The task is to find the pressure at which the lattice parameter a of Si7Ge (Cmm2) reaches 3.9158 Å, within 0.0020 Å. This is answered by calculations with GFN1-xTB in tblite. The settings for which runs can be made are limited to 0, 1.5, 3 and 4.5 GPa. Values between or beyond these cannot be calculated.

The search begins at 1.5 GPa, where the result is 3.9318 Å.

With the value too high, the choice of the next setting follows from physics: pressure usually shortens the lattice parameters. The run at 3 GPa gives 3.9160 Å.

This is within the tolerance, and the search ends here.